This search looks for the biaxial strain in the (0001) plane at which the volume per atom of Ga4As3P (R3m) equals 23.348 Å³, to within 0.030 Å³. All runs are done with PBE in the unnamed plane-wave code. A run can be set up at -0.5, 0, +0.5 and +1 %, but not at any other setting.

Starting at 0 %, the calculation gives 22.966 Å³.

So far the result is too low. It is known that stretching a crystal usually gives it more volume. This points to +1 % as the next setting, which gives 23.333 Å³.

That meets the target within the tolerance, so the search finishes with two runs.